### Control of the pressure of InP (zinc blende) by the uniaxial strain along z

The aim is to find the uniaxial strain along z that brings the pressure of InP (zinc blende) to 0.9 GPa within 0.1 GPa. We calculate this with PBE in the unnamed code. We compute this quantity only at -3, -2.5, -2, -1.5, -1, -0.5, +0.5, +1, +1.5, +2 and +2.5 %.

We start at -2 % and obtain 1.2 GPa.

The value so far is too high. Since stretching a crystal lowers the pressure in it, the next run uses +1 %, which gives -0.6 GPa.

The straight line through the two most recent points crosses the target at roughly -1.50 %. Running at -1.5 %, as close as the settings allow, gives 0.9 GPa.

We reach the target at -1.5 %, where the calculation gives 0.9 GPa.